For ZnS (P6_3mc), the biaxial strain in the (0001) plane is varied until the band gap is within 0.02 eV of 1.78 eV. All runs use PBEsol in GPAW. Runs exist for 0, +1.2, +2.4 and +3.6 % only. Other settings are not covered.

A first calculation at 0 % gives 2.12 eV. +2.4 % is run second. The first run used an extreme setting and gave too high a value, which leaves only settings on one side. The value for +2.4 % is 1.91 eV. A linear estimate based on the last two runs gives +3.9 %. The closest available setting is +3.6 %. It yields 1.78 eV. That lies within the tolerance, so no further runs are made.